Screening crystals of space group I-4m2 for a given minimum direct gap

Using SIESTA 5.4.2 with vdW-DF-cx, we calculate the minimum direct gap of 14 crystals of space group I-4m2 one at a time until one comes within 0.100 eV of 0.609 eV.

Each candidate's mean nearest-neighbour distance has been calculated before, and the values are gathered here.

| candidate | mean nearest-neighbour distance (Å) |
|---|---|
| AlGa2N3 | 1.933 |
| Y2H2C | 2.201 |
| Y2AsPO8 | 1.753 |
| HfTiO4 | 1.983 |
| Sc2AlN3 | 2.020 |
| TiBN2Cl | 1.759 |
| HfBN2Cl | 1.796 |
| In2H2C | 2.051 |
| Lu2H2C | 2.118 |
| SiGe2 | 2.440 |
| Al3As2P | 2.440 |
| Al3SbAs2 | 2.530 |
| AlIn2N3 | 2.053 |
| Mg2Cd3O5 | 2.099 |

Earlier work on crystals of space group I-4m2 suggests a helpful rule for them: where the mean nearest-neighbour distance is larger, the minimum direct gap is mostly smaller. This guides the choice. We begin with HfBN2Cl, whose minimum direct gap comes out as 3.098 eV. That is too high, so we turn to a crystal with a larger mean nearest-neighbour distance: SiGe2, whose mean nearest-neighbour distance is 2.440 Å. It gives 0.553 eV. So this crystal is the one sought, found in two runs.